Which strain along [0001] under uniaxial stress gives Si11Ge3 (R3m) the volume per atom we want?

At which strain along [0001] under uniaxial stress does the volume per atom of Si11Ge3 (R3m) reach 20.80 Å³, within 0.01 Å³? I answer this with PBEsol calculations in CP2K. Runs are available at -1, -0.5, 0, +0.5 and +1 % and at no other setting.

I begin with 0 %, which yields 20.94 Å³.

With the value too high, I look at what we know: stretching a crystal usually gives it more volume. This points me to -1 %, and that run gives 20.80 Å³.

This meets the target of 20.80 Å³ within the tolerance, and the search stops.